**Tuning the lattice thermal conductivity at 300 K of BaLiAs (P-6m2) by pressure**

At which pressure does the lattice thermal conductivity at 300 K of BaLiAs (P-6m2) come to 3.45 W/(m K), to within 0.07 W/(m K)? This question is addressed through PBEsol calculations carried out in GPAW. Only the settings 0, 0.5, 1 and 1.5 GPa are open to calculation in the present work.

The initial run was made at 0 GPa and produced 3.27 W/(m K).

The starting setting was the most extreme one available. Its value fell short of the target. Settings on the far side do not exist, so the search moved the other way. With 0.5 GPa, the value is 3.62 W/(m K). Between the neighbouring settings 0 GPa and 0.5 GPa the result passes the target of 3.45 W/(m K), yet neither setting lies within the tolerance. The nearest result is that of 0.5 GPa, namely 3.62 W/(m K). Interpolating linearly, the target would be reached at roughly 0.26 GPa.